Which of 11 films with (111) faces reaches a work function of 4.137 eV, within 0.060 eV? We compute candidates one by one using PBEsol in GPAW. The table lists the mean nearest-neighbour distance of every candidate, taken from earlier calculations.

| candidate | crystal structure | film | mean nearest-neighbour distance (Å) |
|---|---|---|---|
| In2Au(111) | antifluorite | 15.1 Å | 2.8248 |
| LaMgPt2(111) | – | 9 Å, Pt at the surface | 2.7662 |
| Al2Ag3(111) | – | 12 Å, Al at the surface | 2.8153 |
| LaPd3(111) | Cu3Au type | 7.2 Å | 2.8649 |
| Zr9Al2Cd(111) | – | 8 Å, Al at the surface | 3.0272 |
| Zr3Cd(111) | Cu3Au type | 5.1 Å | 2.9812 |
| NiSi2(111) | fluorite | 9.3 Å | 2.3098 |
| SrBi3(111) | Cu3Au type | 11.5 Å | 3.3841 |
| Rh(111) | fcc | 6.6 Å | 2.6364 |
| Fe2Ni3(111) | – | 10 Å, Fe at the surface | 2.4512 |
| Mg2Zr9Cd(111) | – | 8 Å, Mg at the surface | 3.0306 |

Among films with (111) faces, a larger mean nearest-neighbour distance mostly goes with a smaller work function, according to earlier results. The search uses this to pick candidates.

Fe2Ni3(111) goes first, with a work function of 5.328 eV. That is too high, so we move to a crystal with a larger mean nearest-neighbour distance: Mg2Zr9Cd(111), at 3.0306 Å. It gives 4.129 eV. That matches 4.137 eV, and the search ends with this crystal after two runs.